At what biaxial strain in the (100) plane does Sr2CdFeO4 (I4/mmm) have a volume per atom of 14.013 Å³, to within 0.030 Å³? I find out with calculations in Quantum ESPRESSO 7.5, using PBEsol. The available settings are limited to -2.4, -1.6, -0.8 and 0 %. No other settings can be run.

I start at 0 % and obtain 14.118 Å³. With the value too high at this point, I use the fact that stretching a crystal usually gives it more volume. Accordingly I run -1.6 % next, which gives 13.772 Å³. The linear estimate through the last two points is -0.49 %. Taking the nearest available setting, -0.8 %, I obtain 13.944 Å³. I end the search without a match. Between -0.8 % and 0 %, two neighbouring settings, the result passes 14.013 Å³, yet both fall outside the tolerance. Of the two, -0.8 % comes closest with 13.944 Å³. Interpolating linearly, I place the target at about -0.48 %.